The formation energy across crystals that contain chromium and the choice of a candidate

We search 9 crystals that contain chromium for a crystal with a formation energy of -0.393 eV/atom, accepting deviations up to 0.040 eV/atom. Each candidate is calculated separately with PBE in Quantum ESPRESSO. The starting point is the mean nearest-neighbour distance of the candidates, taken from earlier calculations and given in the following table.

| candidate | structure | mean nearest-neighbour distance (Å) |
|---|---|---|
| CrN | rock salt | 2.0739 |
| CrMoN2 | P3m1 | 2.0487 |
| Cr3GaO | Pm-3m | 2.0760 |
| MnCrSe2 | Imm2 | 2.6296 |
| Cr2BiPO6 | R3 | 1.8199 |
| CrSi2 | fluorite | 2.4600 |
| Cr2FeCoMo2B4 | P2/m | 2.0773 |
| Ti2CrN3 | I4/mmm | 2.0489 |
| CuCrO2 | R-3m | 1.8942 |

Since earlier results for crystals that contain chromium show a higher formation energy mostly accompanying a larger mean nearest-neighbour distance, this relation serves as a guide in the search. The search starts with CuCrO2, whose formation energy is calculated to be -1.417 eV/atom. To raise the value toward the target, a crystal with a larger mean nearest-neighbour distance is chosen next: Cr2FeCoMo2B4, at 2.0773 Å, which gives -0.390 eV/atom. This crystal thus meets the target within the tolerance, which concludes the search after two runs.